# Targeting a given shear modulus within crystals of space group C2/m

Among 12 crystals of space group C2/m, a crystal with a shear modulus of 87.39 GPa, within 5.00 GPa, was sought. The shear modulus was calculated for one candidate at a time with PET-OMat-S in UPET.

The mean nearest-neighbour distance of each candidate, taken from earlier calculations, is listed below.

```
candidate  mean nearest-neighbour distance (Å)
GeBiSbTe4                                 2.96
ZrHf2CrC4                                 2.23
Zr2TiSnS8                                 2.51
MnRu3O8                                   1.94
FeNi4Pd2                                  2.50
Al5Ni2                                    2.51
Al5Co2Pt3                                 2.53
MnNiPd2O4                                 1.97
Li2CoRhO4                                 2.01
Hf2Ti5N7                                  2.15
TaCo5                                     2.45
Co3IrSi8                                  2.33
```

Earlier results for crystals of space group C2/m show that those with a larger mean nearest-neighbour distance mostly have a lower shear modulus. This trend guided the choice of candidates.

The calculation for MnNiPd2O4, taken first, yields 70.32 GPa.

The value lies below the target. MnRu3O8, whose mean nearest-neighbour distance is smaller at 1.94 Å, was calculated next and gives 90.81 GPa.

The result matches the target of 87.39 GPa within the tolerance, so this is the crystal sought.